# Screening crystals that contain molybdenum for a target elastic constant C11

Target: an elastic constant C11 of 133 GPa within 4 GPa, among 10 crystals that contain molybdenum. Each candidate is calculated in turn with rVV10 in VASP. For each candidate, the formation energy from earlier calculations is as follows.

| candidate | structure | formation energy (eV/atom) |
|---|---|---|
| WMoSe4 | P-6m2 | −0.52 |
| MoTe2 | P6_3/mmc | −0.17 |
| MoSe2 | P6_3/mmc | −0.59 |
| MoTeSe | P6_3mc | −0.36 |
| W3MoSe8 | P-6m2 | −0.48 |
| WMoS4 | P-6m2 | −0.93 |
| MoSe2 | R3m | −0.59 |
| WMo3S8 | P-6m2 | −0.95 |
| W3MoTe8 | P-6m2 | −0.02 |
| WMoTe4 | P-6m2 | −0.07 |

Earlier results for crystals that contain molybdenum show that a higher formation energy mostly goes with a lower elastic constant C11. This guides the choice among the candidates. The search starts with W3MoTe8, whose elastic constant C11 comes out as 121 GPa. The result is too low, so MoTe2 follows, with a lower formation energy of −0.17 eV/atom. It yields 112 GPa. MoTe2 moved the result away from the target, so the formation energy is not the only factor. The search continues. To bring the value up, MoTeSe with a lower formation energy (−0.36 eV/atom) is calculated next: 134 GPa. With the result inside the tolerance of the target, this crystal is the one sought. The search took three runs.